This search looked among 10 crystals that contain aluminium for one with an elastic constant C44 of 75.56 GPa, within 4.00 GPa, calculating one candidate after another with PET-OMat-S in UPET 0.3.1. The candidates, with their formation energy from earlier calculations, were as follows.

```json
[
  {"candidate": "Al4GaCo5 (P4/mmm)", "formation energy (eV/atom)": -0.5401},
  {"candidate": "Al2InSb2N (I-4m2)", "formation energy (eV/atom)": -0.0499},
  {"candidate": "Al4In3As4P3 (R3m)", "formation energy (eV/atom)": -0.3711},
  {"candidate": "Al3Ga3As2PN3 (P31m)", "formation energy (eV/atom)": -0.3070},
  {"candidate": "AlInSbN (R3m)", "formation energy (eV/atom)": -0.0171},
  {"candidate": "Sc6Al2CN (Fm-3m)", "formation energy (eV/atom)": -0.8673},
  {"candidate": "Al2NiAu (P3m1)", "formation energy (eV/atom)": -0.1666},
  {"candidate": "Al4Ni3Ru (P4/mmm)", "formation energy (eV/atom)": -0.6803},
  {"candidate": "Al2Pt (I4/mmm)", "formation energy (eV/atom)": -0.7118},
  {"candidate": "HfAl3 (I4/mmm)", "formation energy (eV/atom)": -0.3811}
]
```

The candidates were ordered using earlier results for crystals that contain aluminium: in those, a higher formation energy mostly meant a lower elastic constant C44.

The calculation for Al4Ni3Ru, taken first, gave 121.37 GPa. The result was too high. Next came Al4In3As4P3, with a higher formation energy of -0.3711 eV/atom, which gave 30.43 GPa. By a straight line through the last two points, the target lay at a formation energy of about -0.5245 eV/atom. Among the remaining candidates Al4GaCo5 was nearest (-0.5401 eV/atom) and gave 132.60 GPa. A straight line through the last two results put the target at a formation energy of about -0.4457 eV/atom. Of the candidates left, HfAl3 came nearest, at -0.3811 eV/atom, and gave 72.22 GPa. This one fell within the tolerance and was taken as the result of the search for 75.56 GPa.